Using LDA in VASP, we will search for the biaxial strain in the (001) plane at which the density of Co3NiSi8 (Cmmm) comes to 5.175 g/cm³, allowing a deviation of 0.004 g/cm³. Before you choose, check which settings are available. The calculations exist only for -0.5, 0, +0.5 and +1 %.

At 0 %, the first run comes out at 5.146 g/cm³. So far the value is too low. Since stretching a crystal usually lowers its density, the next setting should lie on the side this points to, so we try -0.5 %. It gives 5.175 g/cm³. Here the result matches the target of 5.175 g/cm³ within the tolerance, and the search ends.